### A crystal with a given bulk modulus among crystals of space group P3m1

Goal: a bulk modulus of 277.07 GPa ± 10.00 GPa among 14 crystals of space group P3m1. Candidates are calculated one by one (SevenNet-l3i5, SevenNet). From earlier calculations, the candidates have the following mean nearest-neighbour distances.

```
candidate   mean nearest-neighbour distance (Å)
TiAlCo8W2                                 2.437
ZnCuS2                                    2.297
MgZnCdS3                                  2.429
Zn2Cd2SeS3                                2.451
ZrNbCN                                    2.268
Ge3Pb                                     2.579
CoNiSbAs                                  2.462
ZrAlWC                                    2.346
CoCuRhIr                                  2.557
Mg2Cu2SeS3                                2.333
Ga2SbAs                                   2.540
NbVCN                                     2.127
NbMoN2                                    2.197
InCuAu2                                   2.767
```

For crystals of space group P3m1, earlier results link a larger mean nearest-neighbour distance mostly to a lower bulk modulus. The next candidate is picked accordingly.

The first run, for Ga2SbAs, gives 44.33 GPa.

Too low, hence NbVCN, with mean nearest-neighbour distance 2.127 Å, which is smaller. It gives 323.34 GPa.

A linear estimate places the target near a mean nearest-neighbour distance of 2.195 Å. Of the remaining candidates, NbMoN2 (2.197 Å) is closest and yields 321.51 GPa.

To come down, the search turns to a larger mean nearest-neighbour distance: ZrNbCN (mean nearest-neighbour distance 2.268 Å) yields 279.98 GPa.

This matches 277.07 GPa within the tolerance, so this crystal is the one looked for.